Effect of pressure on the density of TiPbTeO2 (I4mm)

This search finds the pressure that brings the density of TiPbTeO2 (I4mm) to 7.9 g/cm³, with a tolerance of 0.1 g/cm³. All runs were done with PBEsol in the unnamed code. Only the settings 0, 5, 10 and 20 GPa can be used here, so any value in between has to be judged from these runs.

We start at 20 GPa. This gives 9.5 g/cm³. The current value is too high, and pressure raises the density. This points to 5 GPa as the next setting. The run gives 8.4 g/cm³. A linear estimate from the last two runs puts the target near -1.8 GPa. We run at 0 GPa, the closest available setting, and get 8.0 g/cm³. That meets the target within the tolerance, which ends the search after three runs.